For Al5GaSb2As4 (P1), we look for the biaxial strain in the (100) plane that brings the density to 4.12 g/cm³, within 0.01 g/cm³. The runs are done with CHGNet 0.3.0 in the chgnet package. Runs can only be done at -2, -1, 0, +1 and +2 %. Nothing in between is available.

A first run at 0 % gives a value of 4.07 g/cm³.

We know that stretching a crystal usually lowers its density. With the value so far too low, the next setting to try is -1 %. It gives 4.10 g/cm³.

A straight line through the last two runs reaches the target at about -1.7 %. The nearest available setting is -2 %, which gives 4.12 g/cm³.

This lies within the tolerance, and the search ends.